## Adjustment of share of Sb replaced by As to reach the required density of AlIn2BSb4 (Pmm2)

This memo records a search for the share of Sb replaced by As at which AlIn2BSb4 (Pmm2) has a density of 5.36 g/cm³, within 0.02 g/cm³, using LDA in GPAW. Runs are available only at the following settings: 0, 12.5, 62.5, 87.5 and 100 %.

The first run, at 62.5 %, gives 5.53 g/cm³. The value is too high, and the direction of change is not yet known. A second run at 87.5 % gives 5.42 g/cm³. The step was too small. Going further, to 100 %, gives 5.35 g/cm³. This satisfies the tolerance, so no further runs are needed. Total: three runs.